For HfN (NiAs type), we are looking for the strain along [0001] under uniaxial stress that gives a maximum zone-centre phonon frequency without LO shift of 656.5 cm⁻¹ within 3.0 cm⁻¹. Each run is a PET-MAD-S 1.6 calculation in UPET 0.3.1. For now, the set of settings we can run is limited to -1.6, -0.8, 0, +0.8 and +1.6 %.

First up is the run at 0 %, which gives 631.4 cm⁻¹. Since the value is too low and one run can't show the direction, we checked +0.8 % as well, which gives 616.4 cm⁻¹. From the last two points, a straight line hits the target at roughly -1.34 %. The closest setting on offer is -1.6 %, with a result of 658.5 cm⁻¹. We are now within the tolerance of the target, so no further runs are needed. In total the search took three runs.